**Determination of the biaxial strain in the (001) plane that sets the volume per atom of CoNiPdPt (Pm)**

Target: a volume per atom of 13.370 Å³ for CoNiPdPt (Pm), within 0.010 Å³. Variable: biaxial strain in the (001) plane. Method: PET-OMat-S in UPET. Runs are possible only at the following settings: -1, -0.5, 0, +0.5 and +1 %.

Run 1 is made at 0 %. Result: 13.293 Å³. +1 % is chosen next because the value so far is too low and stretching a crystal usually gives it more volume. It gives 13.403 Å³. A straight line through the last two runs reaches the target at about +0.70 %. The nearest available setting is +0.5 %, which gives 13.350 Å³. Neither +0.5 % nor +1 % reaches the tolerance, although the target of 13.370 Å³ lies between their results and the two settings are neighbours. The search therefore ends without a match. Closest: +0.5 %, with 13.350 Å³. By linear interpolation, the target would be reached at about +0.69 %.